Question: which of the 11 crystals that contain gallium has a mean nearest-neighbour distance of 2.04 Å, within 0.02 Å? The mean nearest-neighbour distance is calculated with PET-OMat-S in UPET 0.3.1, one candidate at a time.

Known in advance, the mean atomic mass of every candidate:

```
candidate     structure  mean atomic mass (u)
GaSb2AsP2          Imm2                 75.02
Ga5Sb2As3           R3m                 81.69
Al3Ga2Sb2As3         Cm                 68.87
ScGa2InN4            Pm                 44.41
Al2Ga3In3P8        P3m1                 53.46
GaIn3Sb2As2          Cm                100.94
Ga2NiTe4          P-42m                101.22
Ga5InSb5N          Pmm2                 90.52
Al3Ga2InP6           Cm                 43.42
Sr2TaGaO6          I4/m                 52.19
Ga3PN2               R3                 44.69
```

Earlier results for crystals that contain gallium show that those with a higher mean atomic mass mostly have a larger mean nearest-neighbour distance. This guides the choice among the candidates. The first candidate is Sr2TaGaO6. Its mean nearest-neighbour distance: 2.13 Å. The result exceeds the target. Next: ScGa2InN4, whose mean atomic mass is lower (44.41 u). Result: 2.01 Å. A straight line through the last two results puts the target at a mean atomic mass of about 46.36 u. Nearest among those left: Ga3PN2 (44.69 u), which gives 2.05 Å. This meets the target of 2.04 Å, so the search ends with this crystal.